At which thickness of a film with (10-10) faces does the minimum direct gap of InSb (wurtzite) come to 1.02 eV, within 0.05 eV? Runs with HSE06 in VASP were made to find out. Before these calculations, the structures had been relaxed with PBE. No runs were possible between or beyond the listed settings, which were 4, 8.1, 12.1 and 16.2 Å.

The search began at 4 Å, which gave 1.95 eV. With the first run already at the end of the available settings and its result too high, only one side was left to search. The run at 12.1 Å followed and gave 1.05 eV. This was within the tolerance, and the search ended after two runs.